At what biaxial strain in the (010) plane does the minimum direct gap of ScNbPb2O6 (Pmm2) reach 2.35 eV, within 0.01 eV? Calculations with PBE in CP2K 2026.2 answer this. The structures were relaxed beforehand with PBEsol, a different method. We may pick from -3, -2, -1 and 0 %. No other setting can be run.

First try: 0 %. This gives 2.27 eV. The first run used the setting at one end of the range. Its result was too low. Only settings on one side remain, so -2 % comes next. It gives 2.32 eV. Next comes a linear estimate. The last two runs point to about -3.2 %. At -3 %, the closest setting, the result is 2.36 eV. The result matches 2.35 eV within the tolerance. We stop here.